This section determines the pressure at which the lattice parameter a of CeTi2Ga2Sb (P4mm) reaches 4.0549 Å, within 0.0020 Å. The question is answered by calculations with PBE in VASP 6.6.1. The set of permitted settings comprises 0, 0.5, 1 and 2 GPa and nothing beyond these.

A first calculation is carried out at 0 GPa and returns 4.0910 Å. The result so far is too high. The relation that pressure usually shortens the lattice parameters determines the side on which the search continues, and the calculation at 0.5 GPa yields 4.0812 Å. The last two runs, joined by a straight line, indicate the target at roughly 1.84 GPa. The closest setting that can be used is 2 GPa, where the result is 4.0536 Å. This result meets the target of 4.0549 Å: at 2 GPa, the value is 4.0536 Å. The search required three runs in total.